### Finding the strain along [001] under uniaxial stress at which GeSnO4 (I-4m2) has the required minimum optical phonon frequency

Calculations with r2SCAN in VASP serve to determine the strain along [001] under uniaxial stress at which GeSnO4 (I-4m2) reaches a minimum optical phonon frequency of 147.79 cm⁻¹, within 0.60 cm⁻¹. Calculations can be carried out only at the following settings: -1.2, 0, +1.2 and +2.4 %.

The first run, at 0 %, gives 151.93 cm⁻¹. This is too high, and one run does not show which way to go, so a second run is made at −1.2 %. It gives 148.21 cm⁻¹. The search is complete, since this value is within the tolerance.